**Locating a crystal with a specified formation energy among crystals of space group P4/mmm**

Target: a formation energy of −1.31 eV/atom, within 0.08 eV/atom, among 13 crystals of space group P4/mmm. Candidates are calculated sequentially with PBEsol in VASP.

Each candidate's mean nearest-neighbour distance has already been calculated. The values are summarised in the table below.

| candidate | mean nearest-neighbour distance (Å) |
|---|---|
| CaTaNO2 | 2.15 |
| LiInO2 | 2.00 |
| NbPtRu2 | 2.73 |
| HfWO4 | 2.13 |
| Li2GaPTe | 2.55 |
| NbAlIr2 | 2.63 |
| La2NiBiO6 | 2.12 |
| VCdSeO2 | 2.17 |
| LiNiO2 | 1.90 |
| ZrVSe4 | 2.71 |
| Co2AgIr | 2.61 |
| Zr3HfS8 | 2.67 |
| Sc3AlN4 | 2.12 |

The search draws on a trend seen in earlier results for crystals of space group P4/mmm, where a larger mean nearest-neighbour distance mostly comes with a higher formation energy.

The calculation for ZrVSe4, the first candidate, yields a formation energy of −0.69 eV/atom.

Since the value is too high, Li2GaPTe is tried next because of its smaller mean nearest-neighbour distance of 2.55 Å. Its result is −0.47 eV/atom.

The result for Li2GaPTe moved away from the target, contrary to the rule of thumb, so the mean nearest-neighbour distance does not determine the outcome on its own. The search continues. As the value exceeds the target, a crystal with a smaller mean nearest-neighbour distance is chosen next. This is VCdSeO2, at 2.17 Å, and the result is −1.36 eV/atom.

This crystal meets the target of −1.31 eV/atom, which concludes the search after three runs.